What we set out to find was the biaxial strain in the (0001) plane that brought the volume per atom of SrHgO2 (R-3m) to 20.05 Å³ within 0.04 Å³, using r2SCAN calculations in VASP. Only the settings -1.5, -0.75, 0, +0.75 and +1.5 % are admissible for the calculations.

We started at −0.75 % and got 20.18 Å³.

Since stretching a crystal usually gives it more volume, and our value was too high, we went to −1.5 % next. It came out at 19.96 Å³. The target, 20.05 Å³, fell between the results for −1.5 % and −0.75 %, two settings right next to each other. Neither result was close enough, so the search stopped there. The best we had was −1.5 %, at 19.96 Å³. Interpolating linearly, we estimated that the target lay at about −1.19 %.